Among 13 crystals that contain tungsten, one was sought whose density came to 5.8 g/cm³, to within 0.4 g/cm³. The candidates were calculated one by one with SCAN, using VASP 6.6.1.

Already known for all candidates was the mean atomic mass, as shown in the following table.

```
candidate  structure  mean atomic mass (u)
WGeC2          P-4m2                 70.12
WC            P6_3mc                 97.93
PtIrWMo         Pmm2                166.77
Ta2WMoSi8       Cmm2                 72.20
WMoO6           C2/m                 46.97
Ru2W3Mo         Amm2                141.60
CoW          WC type                121.39
NbWMo           P3m1                124.23
WMo             Cmmm                139.90
TaWSiC          C2/m                101.22
SrWO4         I4_1/a                 55.91
NbW             Cmme                138.37
W2SiC           Pmm2                101.94
```

Previous results had indicated that, among crystals that contain tungsten, a higher mean atomic mass usually meant a higher density, and candidates were chosen with this in view.

For TaWSiC, the first candidate, the density was 13.1 g/cm³. Since the result was too high, the search moved to WMoO6, a crystal with a lower mean atomic mass of 46.97 u. Its value was 6.1 g/cm³. The crystal examined last was accordingly the one being looked for.